Calculations with LDA in CP2K, one candidate at a time, are used to find which of 12 films that contain phosphorus has an ionisation energy of 5.222 eV, allowing 0.040 eV. The structures themselves were not optimized in this step but had already been relaxed with PBE.

Previous calculations supply the starting point here, namely the band gap of each candidate:

| candidate | crystal structure | film | band gap (eV) |
|---|---|---|---|
| AlTlAsP(010) | Pm | 14.6 Å | 0.637 |
| Al3In3Sb2AsP3(10-10) | P31m | 18.9 Å | 0.354 |
| Al2Ga4Sb4AsP(010) | – | 9 Å, P at the surface | 0.595 |
| AlGaPN(11-20) | P3m1 | 3.5 Å | 2.310 |
| Sc5PN4(001) | I4/m | 4.8 Å | 0.432 |
| K4ZnP2(11-20) | R-3m | 14.1 Å | 0.358 |
| In3AsP2(11-20) | P3m1 | 8.5 Å | 0.969 |
| Ga5As2P3(11-20) | R3m | 4.0 Å | 1.702 |
| Al2Ga3P5(100) | I-4m2 | 5.8 Å | 0.429 |
| AlP(11-20) | wurtzite | 3.9 Å | 2.163 |
| Ga5AsP4(100) | Imm2 | 7.9 Å | 1.155 |
| Al3SbAsP(11-20) | P3m1 | 8.2 Å | 0.925 |

For films that contain phosphorus, previous calculations show that those with a larger band gap usually also have a higher ionisation energy, and the search makes use of this trend.

1. First in line is K4ZnP2(11-20), with a calculated ionisation energy of 2.982 eV.
2. That is too low, so the next candidate should have a larger band gap: AlGaPN(11-20), with 2.310 eV. It gives 5.675 eV.
3. Joining the last two results with a straight line points to a band gap of about 1.982 eV. Among those still untried, AlP(11-20) (2.163 eV) is nearest, and its result is 6.145 eV.
4. Contrary to the rule of thumb, AlP(11-20) lands further from the target, a reminder that the band gap does not tell the whole story. The search continues from here. Since the value is above the target, the search moves to a crystal with a smaller band gap, namely Ga5AsP4(100) (1.155 eV), which gives 5.389 eV.
5. A straight line through the last two results puts the target at a band gap of about 0.932 eV. Of the crystals left, Al3SbAsP(11-20) comes closest with 0.925 eV, and it gives 5.274 eV.
6. Being too high, the result points towards a smaller band gap, so AlTlAsP(010) is tried next. Its band gap is 0.637 eV, and it yields 5.247 eV.

That falls inside the tolerance, so this is the crystal the search set out to find.